### Setting the minimum direct gap of BeO (P4_2/mnm) by varying the thickness of a film with (101) faces

The aim of this part is to find the thickness of a film with (101) faces at which the minimum direct gap of BeO (P4_2/mnm) reaches 6.16 eV, to within 0.01 eV, using r2SCAN calculations in the unnamed code. Only the settings 4.6, 7, 9.3 and 11.6 Å were available for the runs.

At 4.6 Å, the first calculation gives 6.00 eV.

A value below the target was obtained in the first run, which used a setting at one end of the range. The search is therefore continued on the one remaining side, with 9.3 Å. The result is 6.23 eV.

As the target is somewhere between the results at 4.6 Å and 9.3 Å, a run at 7 Å, between the two, was made next, and the result is 6.16 eV.

This is close enough to the target of 6.16 eV, so the search ended after three runs.